### The lattice parameter a of SrTe (rock salt) as a function of pressure

The question considered here is the pressure at which SrTe (rock salt) attains a lattice parameter a of 6.5971 Å, with a tolerance of 0.0100 Å. Calculations with r2SCAN, carried out in GPAW 26.7.0, are used to answer it. Calculations are available only at 0, 1, 2 and 4 GPa.

A first calculation at 0 GPa yields 6.7027 Å.

The value obtained so far is too high. Since pressure usually shortens the lattice parameters, the next setting is 2 GPa, which gives 6.5903 Å.

This satisfies the tolerance. The search therefore ends, having required two runs in total.

Interpolated between the calculated points, exactly 6.5971 Å would be attained at about 1.88 GPa.